### Finding a target effective electron mass among crystals of three elements

We calculate the effective electron mass of 13 crystals of three elements one by one with SCAN in VASP 6.6.1 until one lands within 0.030 mₑ of 0.403 mₑ. Before these runs, PBEsol relaxes each crystal structure.

Earlier calculations supply the minimum direct gap for every candidate. The table collects these values.

\begin{tabular}{lrr}
\hline
candidate & structure & minimum direct gap (eV) \\
\hline
SiCO4 & P2\_1 & 7.03 \\
BiSbO4 & C2/c & 3.23 \\
Si2PbN4 & P2\_1/m & 1.24 \\
Mg3Zn2O5 & R-3m & 3.03 \\
HfGeO4 & P-4m2 & 1.49 \\
SrIn2P2 & P6\_3/mmc & 0.73 \\
ZrHf3O8 & Amm2 & 5.02 \\
InAlSb2 & Pmn2\_1 & 0.63 \\
Mg2ZnO3 & P-3m1 & 3.88 \\
TiSi4C5 & P3m1 & 1.78 \\
ZnGa2S4 & I-4 & 2.92 \\
Sc3InN4 & I4/mmm & 1.09 \\
Sn4Se3S5 & Cm & 0.74 \\
\hline
\end{tabular}

The choice draws on earlier results for crystals of three elements: where the minimum direct gap is larger, the effective electron mass is mostly larger as well.

We start with BiSbO4, which gives 0.679 mₑ. The result exceeds the target. We move to a smaller minimum direct gap and take Si2PbN4 (1.24 eV), which yields 0.400 mₑ. This crystal satisfies the target of 0.403 mₑ within the tolerance, and the search closes after two runs.